# Pressure needed for the target lattice parameter b of MnFe2Co4Ni5 (Pmmm)

Using PBEsol in VASP, we search for the pressure at which the lattice parameter b of MnFe2Co4Ni5 (Pmmm) equals 3.4765 Å within 0.0030 Å. Runs are possible only at 0, 4, 8 and 12 GPa.

At 0 GPa, the first run gives 3.4952 Å. It is known that pressure usually shortens the lattice parameters. With the value too high, the next setting is 8 GPa, and it gives 3.4575 Å. By a straight line through the last two points, the target lies near 4.0 GPa. At 4 GPa, the closest available, the result is 3.4754 Å. This is within tolerance of the target, so the search ends.